**Selecting crystals of space group R3m by their band gap: a worked example**

Which of 9 crystals of space group R3m has a band gap of 1.21 eV, within 0.05 eV? The band gap is calculated for one candidate at a time with LDA in Quantum ESPRESSO. All structures had first been relaxed with PBEsol. The properties were then calculated with another method. The mean atomic mass is known for all candidates and is given below.

```
candidate,mean atomic mass (u)
AlFeAs2S6,42.50
HfTaVC2,86.88
AlFeAs2Se6,70.65
Al4SbAs2P,51.31
GePb4TeSe4,134.49
Mg3ScGaO6,25.78
CdCu4S5,52.69
AlFeAs2O6,32.87
TiSiC2,24.99
```

To decide which candidate to try, we use what is known about crystals of space group R3m. Earlier results show that those with a higher mean atomic mass mostly have a smaller band gap.

The first calculation is for GePb4TeSe4 and gives 0.24 eV. The value is short of the target, so a crystal with a lower mean atomic mass comes next. For HfTaVC2, with 86.88 u, the result is 0.00 eV. HfTaVC2 gives a result further from the target, although the rule of thumb suggested otherwise. Other factors besides the mean atomic mass play a role. The search continues. To raise the result, we choose a lower mean atomic mass. The candidate AlFeAs2S6 (42.50 u) gives 0.00 eV. To raise the result, we choose a lower mean atomic mass. The candidate TiSiC2 (24.99 u) gives 1.20 eV. This crystal meets the target of 1.21 eV within the tolerance. The search ends here, after four runs.